The formation energy of crystals of space group Pbam and the choice of one crystal to match a target

The exercise asked which of 12 crystals of space group Pbam had a formation energy of -1.855 eV/atom, within 0.080 eV/atom. The formation energy was calculated with PBE+U in VASP 6.6.1, one candidate at a time.

Before any runs were made, the mean atomic mass of every candidate was available, and the table listed it.

```
candidate     mean atomic mass (u)
Y2Al2Co2O9                      33
GdOsB4                          65
In4Fe2O9                        48
V2In4O9                         47
V4Sb2O9                         39
Ga2Ni2Bi2O9                     55
Sr3Eu2Sn2As6                    96
GdRuC4                          51
Sc2Cr2Fe2O9                     30
Mn2Ga2In2O9                     42
KCrOF3                          27
Mg2MnO4                         24
```

For crystals of space group Pbam, earlier results indicated that a higher mean atomic mass mostly went with a higher formation energy. We used this to choose among the candidates.

Starting with Mg2MnO4, we found a formation energy of -2.555 eV/atom. The last value fell short of the target, so V4Sb2O9, with its higher mean atomic mass of 39 u, was calculated next, giving -2.240 eV/atom. The linear estimate from the last two runs was a mean atomic mass of about 57 u. Among the crystals left, Ga2Ni2Bi2O9, at 55 u, was nearest, and its calculation gave -1.612 eV/atom. From the last two results, a linear estimate gave a mean atomic mass of about 49 u. Of those not yet calculated, In4Fe2O9 was nearest at 48 u. It gave -1.654 eV/atom. The last value exceeded the target, so Mn2Ga2In2O9, with its lower mean atomic mass of 42 u, was calculated next, giving -1.888 eV/atom. The value was close enough to -1.855 eV/atom, and the search stopped with this crystal.